**Search for the thickness of a film with (110) faces that gives TiO2 (I4_1/amd) the wanted mean nearest-neighbour distance**

Using the unnamed code with r2SCAN+rVV10, a series of runs for TiO2 (I4_1/amd) was made to locate the thickness of a film with (110) faces that gives a mean nearest-neighbour distance of 1.843 Å to within 0.002 Å. At 4, 6.7, 9.3 and 12 Å, and at no other setting, runs could be performed.

The search begins at 9.3 Å, where the result is 1.861 Å. A second run at 6.7 Å is needed, since the first value lies above the target and says nothing about the direction. It returns 1.843 Å. The search stops at 6.7 Å, which gives 1.843 Å and so meets the target.